The search seeks, among 11 crystals of space group R-3m, one with a Sommerfeld coefficient of 1.666 mJ/(K²·mol of atoms) to within 0.100 mJ/(K²·mol of atoms), calculating each candidate in turn with PBEsol+DMFT in w2dynamics. The crystal structures were relaxed beforehand with r2SCAN. DMFT describes the paramagnet at 600 K.

From earlier calculations, the candidates have the following quasiparticle mass enhancements.

```
candidate  mass enhancement
TaNiSi4                 1.0
Ti3Mo2                  1.2
Zr2V2C3N                1.3
Ni2PtSi4                1.0
V2GaC                   1.2
TiPt                    1.2
IrRu                    1.1
ScVN2                   1.6
Ti2Co3Pt3               1.7
NbGaO2                  1.1
MoB2                    1.1
```

Candidates are selected according to a trend among crystals of space group R-3m: earlier results show that a larger quasiparticle mass enhancement mostly goes with a larger Sommerfeld coefficient.

1. The first candidate, Ti2Co3Pt3, gives a Sommerfeld coefficient of 3.382 mJ/(K²·mol of atoms).
2. Too high, so the search turns to a smaller quasiparticle mass enhancement, choosing Zr2V2C3N (1.3), which gives 1.728 mJ/(K²·mol of atoms).

The search ends here, as this crystal fulfils the requirement.